We search for the biaxial strain in the (001) plane that brings the volume per atom of Ba2TaFeO6 (P4/mmm) to 14.16 Å³, within 0.03 Å³, using PBE calculations in VASP 6.6.1. Calculations are available only at -1.5, 0, +1.5 and +3 %.

We start at 0 % and obtain 13.76 Å³. As the value is too low and stretching a crystal usually gives it more volume, the next run uses +1.5 %. The result is 13.96 Å³. By linear estimate from the last two runs, the target lies at about +3.0 %. The run at +3 %, the nearest setting available, gives 14.18 Å³. This satisfies the target within tolerance, and the search ends.

All runs described above, in the order performed:

```
strain (%)	volume per atom (Å³)
0	13.76
1.5	13.96
3	14.18
```